# Matching a wanted elastic constant C12 among crystals of space group P-4m2

Among 13 crystals of space group P-4m2, we seek one whose elastic constant C12 is 125.25 GPa, within 7.00 GPa. Calculations with MACE-MPA-0 in MACE 0.3.16 check the candidates one at a time.

The mean nearest-neighbour distance of every candidate is already known from earlier calculations. Here they are.

```
candidate	mean nearest-neighbour distance (Å)
MgCuO2	1.97
HfNbO4	2.06
Sc2AlInN4	2.05
Mg2Co3Cu3C2	2.06
InBP2	2.18
V2CoNiSi2	2.34
Ga2SbAs	2.56
Al2SbAs	2.54
NbGe2Sn	2.59
Mg2CdP2	2.63
LiTlSnAs2	2.84
Ti2MnAl2FePd2	2.61
In2SbAs	2.76
```

For crystals of space group P-4m2, earlier results point one way. When the mean nearest-neighbour distance is larger, the elastic constant C12 is mostly lower. That helps decide which candidate to try.

The first candidate is HfNbO4. Its elastic constant C12 comes out at 249.40 GPa. That is too high. So the next crystal should have a larger mean nearest-neighbour distance. We pick NbGe2Sn, with 2.59 Å. It gives 57.41 GPa. A linear estimate points to a mean nearest-neighbour distance near 2.40 Å. The nearest remaining candidate is V2CoNiSi2, with 2.34 Å. Its result is 127.66 GPa. This crystal is the one that was sought, and the search stops.